### Pressure needed for the target minimum direct gap of AlBN2 (P-6m2)

The task is to find the pressure giving AlBN2 (P-6m2) a minimum direct gap of 1.99 eV, to within 0.02 eV. Runs are done with LDA (VWN) in FLEUR MaX-R8.1. All calculations use structures relaxed with PBE+D3(BJ). Calculations can be run at 0, 1.5, 3 and 4.5 GPa and at no other settings.

The first run, at 0 GPa, gives 2.30 eV. Since the first run, at an extreme setting, came out too high, settings on only one side are left. Next: 1.5 GPa, giving 2.17 eV.

A linear estimate from the last two runs puts the target near 3.6 GPa. We run at 3 GPa, the closest available setting, and get 2.07 eV. The last two runs, joined by a straight line, point to about 4.2 GPa. The nearest setting available is 4.5 GPa, which gives 1.98 eV. That lies within tolerance of the target of 1.99 eV. The search ends after four runs.